# The mean nearest-neighbour distance of Al2GaAs2P (P3m1) as a function of strain along [0001] under uniaxial stress

This section locates, by GFN1-xTB calculations in tblite, the strain along [0001] under uniaxial stress for which the mean nearest-neighbour distance of Al2GaAs2P (P3m1) equals 2.4183 Å within 0.0006 Å. Calculations are available only at -1, -0.5, 0, +0.5 and +1 %.

Starting at 0 %, we obtain 2.4117 Å. The value so far is too low. Since stretching a crystal usually moves its atoms apart, the next run used +1 %, which gave 2.4183 Å. The target of 2.4183 Å is thus met within the tolerance, and the search stops here.